So for Ta3NbO10 (Pm), we're looking for the strain along [001] under uniaxial stress where the volume per atom comes out at 14.240 Å³, within 0.004 Å³. The runs are PET-OMat-S, done in UPET 0.3.1. The choices are 0, +0.5, +1 and +1.5 %. Those are the only settings we can run.

We start at 0 %. That gives 14.213 Å³.

The last value was too low. We know stretching a crystal usually gives it more volume. That tells us the side to search. +0.5 % is next, and it gives 14.240 Å³.

That is inside the tolerance. We end the search after two runs.